Finding the share of Al replaced by Ga that gives AlCdAsSe (R3m) a target lattice parameter c

Target: a lattice parameter c of 20.642 Å for AlCdAsSe (R3m), within 0.006 Å. The setting varied is share of Al replaced by Ga, and each run is carried out with PBEsol in VASP. No intermediate settings are available, as runs are limited to 0, 33.3, 66.7 and 100 %.

The first run, at 0 %, gives 20.593 Å.
With the first run at the limit of the range giving too low a value, the remaining settings all lie on one side of it. Of these, 66.7 % is taken next. The result is 20.683 Å.
A straight line through the last two runs reaches the target at about 36 %. The nearest available setting is 33.3 %, which gives 20.642 Å.
As this falls within the tolerance, the search is complete after three runs.